## Which of the films that contain tin has the wanted work function

The question is this. Which of 12 films that contain tin has a work function of 4.15 eV, within 0.03 eV? The work function is calculated for one candidate at a time, with PBEsol in VASP.

We begin with known results. Earlier calculations provide the mean nearest-neighbour distance of each candidate, as listed below.

```
candidate,crystal structure,film,mean nearest-neighbour distance (Å)
AuPdSn8(010),C222,11.6 Å,2.7705
IrSn4(001),Ccce,9.5 Å,2.6426
Sn2SeS(11-20),R-3m,6.2 Å,2.7928
CuSn(001),–,"7 Å, Sn at the surface",2.5296
NbCoSn(110),half-Heusler,6.2 Å,2.4881
NiAuPdSn(11-20),P3m1,8.0 Å,2.5022
Sn4PbSe5(100),I4/mmm,6.3 Å,2.8209
In3Sn2(001),–,"11 Å, Sn at the surface",3.2622
FeRu2Sn(110),Heusler,4.3 Å,2.5082
Ni3Ag2Sn2(001),C2/m,14.9 Å,2.5192
Mn3Sn(0001),P6_3/mmc,8.5 Å,2.5157
LiMgPtSn(110),F-43m,9.1 Å,2.6996
```

The choice is guided by a trend. For films that contain tin, those with a larger mean nearest-neighbour distance mostly show a smaller work function.

The first candidate is Sn4PbSe5(100). Its work function comes out as 4.26 eV. The value is too high. A larger mean nearest-neighbour distance is called for, so In3Sn2(001) comes next (3.2622 Å). The result is 4.16 eV. This crystal meets the requirement, and the search ends.